The task is to find the share of I replaced by Br at which the mean nearest-neighbour distance of MgI2 (single layer) reaches 2.6952 Å, within 0.0100 Å. This is determined by calculations with LDA in VASP. Settings other than 0, 37.5, 62.5, 87.5 and 100 % cannot be run.

Run 1 at 100 % gives 2.6352 Å. Run 1 was made at an extreme setting. Its result falls short of the target, which leaves the settings on one side as the only candidates. 87.5 % follows and yields 2.6555 Å. The linear estimate is 63 %. The next run is therefore at 62.5 %, and it gives 2.6975 Å. This meets the target of 2.6952 Å within the tolerance, and the search stops here.